## Searching crystals that contain tellurium for a given Debye temperature

In this exercise we search among 16 crystals that contain tellurium for one whose Debye temperature is 202.4 K within 3.0 K. Each candidate is calculated in turn with PET-MAD-S 1.6+D3(BJ) in UPET 0.3.1. We start from what earlier calculations have already established, namely the volume per atom of each candidate, given in the table that follows.

```
candidate      structure  volume per atom (Å³)
ZnCd3Te2S2          Cmm2                27.844
ZnCd4Te4Se         I-4m2                31.895
Hg6Te4SeS           C222                32.266
GeSnTeS3              P1                27.857
Zn2Cd4Te3S3           C2                27.290
MgZnCd2Te4           I-4                32.362
Zn2TeSe              R3m                25.116
Cd4TeSe3           P-43m                29.880
Al2Ag2TeSe3           C2                25.566
CdCu4HgSn2Te8       Amm2                29.780
Bi2Sb2Te2Se3S         Cm                29.793
ZnCd2Te3              C2                32.164
Cd3Hg2Te5            R3m                34.651
In2TeS            Pmn2_1                27.766
AlCdAgHgTe4          I-4                32.361
Zn3HgTe2Se2         Pmm2                26.683
```

For crystals that contain tellurium, earlier results indicate that volume per atom and Debye temperature mostly run against each other. A larger volume per atom tends to mean a smaller value of Debye temperature, and we let this steer the search.

First we calculate Cd3Hg2Te5 and obtain a Debye temperature of 127.0 K.

We are below the target and therefore move to a smaller volume per atom. For In2TeS, at 27.766 Å³, we find 195.1 K.

A straight line through the last two results puts the target at a volume per atom of about 27.028 Å³. Of the candidates left, Zn2Cd4Te3S3 comes nearest with 27.290 Å³, and it gives 200.9 K.

We have therefore found the crystal we were looking for, after three runs in total.